Finding the thickness of a film with (0001) faces at which Co (hcp) reached a chosen density of states near the Fermi level

In this example we wanted to know at which thickness of a film with (0001) faces the density of states near the Fermi level of Co (hcp) reached 0.907 states/eV per atom, within 0.006 states/eV per atom. We answered this with PBE calculations in VASP. We could only run calculations at 6, 10.1, 14.1 and 18.1 Å, so we limited the search to these settings.

Our first run was at 10.1 Å. It gave 0.992 states/eV per atom. That was too high. To learn which way the value changed, we ran a second calculation at 14.1 Å, which gave 0.907 states/eV per atom. That result fell within the tolerance of the target, and we ended the search after two runs.